## Search over biaxial strain in the (11-20) plane for a specified density of ZnTe (P6_422)

The aim is to establish, by HSE06 calculations in VASP, the biaxial strain in the (11-20) plane at which the density of ZnTe (P6_422) equals 6.32 g/cm³ to within 0.01 g/cm³. Only the settings -3.6, -2.4, -1.2 and 0 % are available for calculation.

The first run, at 0 %, gives 6.14 g/cm³.

With the current result too low, the search moves to -1.2 %, because stretching a crystal usually lowers its density. The new value is 6.23 g/cm³.

Drawing a straight line through the two most recent results puts the target near -2.4 %. At -2.4 %, the closest available setting, the result is 6.32 g/cm³.

The result is within tolerance of the target of 6.32 g/cm³, and the search closes here.